The goal is to find, among 10 crystals that contain aluminium, one with a minimum direct gap of 0.9 eV to within 0.1 eV. We compute the minimum direct gap candidate by candidate, using LDA in ABINIT. Before any of these calculations, the crystal structures had been relaxed with PBE, which is another method.

Already known for each candidate is its mean atomic mass, shown below.

| candidate | mean atomic mass (u) |
|---|---|
| Al5As2P3 (I-4m2) | 38 |
| AlGaInP3 (Imm2) | 51 |
| Al3Ga2BN6 (P3m1) | 26 |
| AlInCu2O4 (P2/m) | 42 |
| RbAlSiO4 (P6_3) | 29 |
| Al5As2P3 (R3m) | 38 |
| Al5SbAs3P3 (Cm) | 48 |
| ScAlGa2O6 (R3) | 31 |
| AlGa3O6 (R3) | 33 |
| Al5Sb3As2 (I-4m2) | 65 |

Because earlier results for crystals that contain aluminium show a higher mean atomic mass mostly paired with a smaller minimum direct gap, the mean atomic mass guides which candidate to try.

Starting with AlGa3O6, we get a minimum direct gap of 3.1 eV. The result exceeds the target, and the search turns to a higher mean atomic mass. The choice is AlGaInP3, at 51 u, which yields 1.2 eV. That is too high, so a crystal with a higher mean atomic mass comes next: Al5Sb3As2, with a mean atomic mass of 65 u. It gives 0.9 eV. So the search is over, since this crystal is the one being looked for.